# The electron affinity of films that contain aluminium and the search for a target value

The aim is to find which of 10 films that contain aluminium has an electron affinity of 2.4 eV, within 0.1 eV. The electron affinity is calculated for one candidate at a time, with r2SCAN in VASP.

Earlier calculations provide the mean nearest-neighbour distance of the candidates. The following table summarises them.

| candidate | crystal structure | film | mean nearest-neighbour distance (Å) |
|---|---|---|---|
| ScAl2InN4(11-20) | P3m1 | 5.0 Å | 1.89 |
| AlBN2(11-20) | R3m | 7.1 Å | 1.59 |
| ScAl5N6(010) | C2/m | 13.2 Å | 1.97 |
| ScAl2GaO6(10-10) | P-3m1 | 5.4 Å | 1.85 |
| Al2GaAs3(100) | Imm2 | 12.1 Å | 2.44 |
| AlIn2Sb3(010) | Imm2 | 6.8 Å | 2.75 |
| InAlN2(010) | Pna2_1 | 16.6 Å | 1.93 |
| Al4AsP3(010) | Cm | 5.9 Å | 2.35 |
| AlGaAsN(11-20) | R3m | 3.6 Å | 1.96 |
| AlInTl2Se4(100) | I-42m | 4.0 Å | 2.68 |

Among films that contain aluminium, a larger mean nearest-neighbour distance mostly goes with a larger electron affinity, as earlier results show. The search uses this to choose the next candidate.

The first candidate, ScAl2InN4(11-20), gives 3.4 eV. The result is above the target. The next candidate, AlBN2(11-20), has a smaller mean nearest-neighbour distance of 1.59 Å and gives 2.4 eV. This value is within the tolerance. The search thus ends after two runs with this crystal.